**Adjusting pressure to reach a target band gap in SrSe (rock salt)**

At which pressure does SrSe (rock salt) have a band gap of 3.073 eV, to within 0.009 eV? Calculations with HSE06@PBE in GPAW 26.7.0 are used to answer this. Before these calculations, all structures were relaxed with r2SCAN. Runs are possible only at the following settings: 0, 1, 2 and 4 GPa.

Starting at 0 GPa, the calculation gives 3.158 eV. Starting from an end setting gave a result that is too high. The search therefore proceeds in the one direction left open, to 1 GPa, where the result is 3.113 eV. A straight line through the last two runs reaches the target at about 1.9 GPa. The nearest available setting is 2 GPa, which gives 3.069 eV. Being within the tolerance, this result concludes the search.